The task is to find the biaxial strain in the (001) plane at which the mean nearest-neighbour distance of TaNbP2 (Pmm2) reaches 2.483 Å, within 0.002 Å. This is determined by calculations with PBEsol in GPAW. Permitted settings for the runs: -3, -2, -1 and 0 %.

The search starts at 0 %, with a result of 2.515 Å. The current result is too high. Since stretching a crystal usually moves its atoms apart, the next run uses −2 %, on the side this indicates. It gives 2.496 Å.

A straight line through the last two runs reaches the target at about −3.4 %. The nearest available setting is −3 %, which gives 2.484 Å. The result is within the tolerance, so no further runs are needed. Total: three runs.